The aim is to find, among 8 crystals that contain lanthanum, a crystal whose band gap is 0.20 eV within 0.01 eV. Each candidate is calculated in turn with rVV10 in VASP 6.6.1. All crystal structures had previously been relaxed using PBE.

Below, each candidate is listed with its known mean atomic mass.

| candidate | mean atomic mass (u) |
|---|---|
| La2SbClF2 (P4mm) | 79 |
| LaMnSi (P4/nmm) | 74 |
| LaGaPd2Sb (Pma2) | 109 |
| LaCuSeO (P4/nmm) | 74 |
| LaIr3Si2 (P6/mmm) | 129 |
| LaPd2Sb2 (P4/nmm) | 119 |
| La2AsClF2 (P4mm) | 71 |
| La2BiClF2 (P4mm) | 93 |

The choice of candidates is guided by earlier results for crystals that contain lanthanum. In these, the band gap is mostly smaller when the mean atomic mass is higher.

The first candidate is LaGaPd2Sb, with a band gap of 0.00 eV. This result is too low, so the next candidate should have a lower mean atomic mass. It is La2BiClF2, with a mean atomic mass of 93 u, and gives 0.18 eV. Since the value is too low, La2SbClF2 is taken next for its lower mean atomic mass of 79 u. The result is 0.20 eV. This crystal is the one that was sought. Its value matches the target of 0.20 eV within the tolerance.